**Screening crystals of two elements for a target maximum lasting d-shell moment**

The question was which of 10 crystals of two elements had a maximum lasting d-shell moment of 0.432 μB, within 0.100 μB. The maximum lasting d-shell moment was calculated with PBEsol+DMFT in w2dynamics, one candidate at a time. Before these calculations, the structures had been relaxed with a different method, r2SCAN. The DMFT results are for the paramagnetic state at 600 K. The table below lists the maximum instantaneous d-shell moment of the candidates, taken from earlier calculations.

| candidate | structure | max. instantaneous moment of a d shell (μB) |
|---|---|---|
| Pt2Rh | I4/mmm | 1.3 |
| Ga2Ru | Fddd | 1.5 |
| NbS | I4_1md | 1.7 |
| TaRu | Cmmm | 1.5 |
| VAg8 | I4/mmm | 3.7 |
| In6Ni | P4/mmm | 0.9 |
| CrRh3 | Cu3Au type | 2.8 |
| Mn5Ge2 | C2/c | 3.5 |
| IrRu | P4/nmm | 1.6 |
| FeCo | CsCl type | 2.7 |

The selection was guided by earlier results for crystals of two elements, in which the maximum lasting d-shell moment was mostly larger where the maximum instantaneous d-shell moment was larger.

The search began with TaRu, which gave 0.069 μB. Too low a value led to NbS, whose maximum instantaneous d-shell moment of 1.7 μB was larger. The calculation gave 0.097 μB. This was too low, so a crystal with a larger maximum instantaneous d-shell moment was taken next: FeCo, whose maximum instantaneous d-shell moment was 2.7 μB. It gave 2.415 μB. The search ended without a match. Taken together with the rule that had guided it, the results indicated that the desired crystal would have its maximum instantaneous d-shell moment between 1.7 μB and 2.7 μB, yet none of the candidates still untried fell within that range. The nearest value obtained was that of NbS, at 0.097 μB.